At which biaxial strain in the (100) plane does the in-plane stress of SiGe2C (P-4m2) come to 3.15 GPa, within 0.40 GPa? The question is addressed by calculations with PET-MAD-S 1.6, carried out in UPET. Because the runs were restricted to -2, -1, +1 and +2 %, intermediate settings are not considered here.

Starting at +2 %, the calculation returns 4.44 GPa.

Given that more stretching needs more tensile stress, and that the present value is too high, the setting -1 % follows. Its result is -2.44 GPa.

According to a linear estimate from the last two runs, the target lies at about +1.4 %. A run at the nearest available setting, +1 %, gives 2.30 GPa.

The target 3.15 GPa falls between the results for +1 % and +2 %, which are adjacent settings. Both miss the tolerance. Closest: +1 %, at 2.30 GPa. A straight line between the two results crosses the target near +1.4 %.